Calculations with PET-OMat-S in UPET are used to find the pressure at which the volume per atom of Gd2MnAlO6 (R-3) comes to 10.70 Å³, within 0.04 Å³. Only the settings 0, 4, 8 and 16 GPa are available for the runs.

A first run was made at 0 GPa, giving 11.18 Å³. With the value so far being too high, the search is moved towards 4 GPa, because pressure lowers the volume per atom. This run gives 10.92 Å³. According to a straight line through the last two points, the target lies at about 7.4 GPa. A run at the nearest setting, 8 GPa, yielded 10.70 Å³. The value is accepted, since it falls within the tolerance of the target. The search ends after three runs.